I went looking among 11 crystals of three elements for one with a band gap of 3.53 eV (tolerance 0.20 eV), running GPAW 26.7.0 with TASK on one candidate after another. The atomic positions and cells were taken from a prior LDA relaxation.

The table below gives the mean atomic mass of each candidate, known before the search.

```
candidate         mean atomic mass (u)
Na3PS4 (P-42_1c)                    29
ZrSnO4 (Cmmm)                       46
HgZnTe2 (R3m)                      130
Hg6SeS5 (P3m1)                     120
Li2ICl (R-3m)                       44
Si7PbC8 (P3m1)                      31
Cd2TeS (P-4m2)                      96
FeRuTe4 (P2/m)                     111
MgHfO3 (P4mm)                       50
Zn6SeS5 (P3m1)                      53
Cd6SeS5 (P3m1)                      76
```

I chose with one rule in mind: for crystals of three elements, earlier results show the mean atomic mass and the band gap mostly move in opposite directions, so a higher mean atomic mass points to a smaller band gap.

The first candidate was ZrSnO4. Its band gap is 3.79 eV.

The result exceeded the target, and a candidate with a higher mean atomic mass was chosen, MgHfO3 at 50 u. This gave 4.59 eV.

MgHfO3 moved the result away from the target despite its mean atomic mass, which shows that mean atomic mass isn't the whole story. The search went on from there. As the value is too high, Cd6SeS5 is calculated next, its mean atomic mass being higher at 76 u. The result is 2.32 eV.

The last two points, on a straight line, suggest a mean atomic mass of about 62 u. Among those left, Zn6SeS5 is nearest with 53 u. It came out at 3.50 eV.

So this is the crystal I was looking for, and I stopped after four runs.